This search looks for the share of Si replaced by Cr that brings the distance to the site's neighbours of WSi2 (I4/mmm) to 2.6216 Å, with a tolerance of 0.0008 Å, using OFR2 calculations run in VASP. Only the settings 0, 5.56, 10 and 25 % were available for the runs.

We begin at 5.56 %, which yields 2.6188 Å. This is too low, and a single run does not show which way to go. A second run at 25 % gives 2.6288 Å. Based on a linear estimate through the last two runs, the target should lie at about 11.0 %. At 10 %, the nearest available setting, the result is 2.6214 Å. The search is therefore complete after three runs.